The aim is a band gap of 0.88 eV for Bi4Te3S3 (single layer), within 0.01 eV. The strain along the line at right angles to a shortest lattice vector under uniaxial stress required is searched for with PBEsol in GPAW. No settings other than 0, +1, +2 and +3 % were considered in the runs.

At 0 %, the first run yields 0.98 eV. Since the value at the extreme setting was already too high, the search is limited to the settings on one side. +1 % is tried next and gives 0.93 eV. Linear estimation from the last two results gives about +2.0 %. At +2 %, the nearest setting available, 0.88 eV is obtained. The target of 0.88 eV is met within the tolerance, and the search is stopped.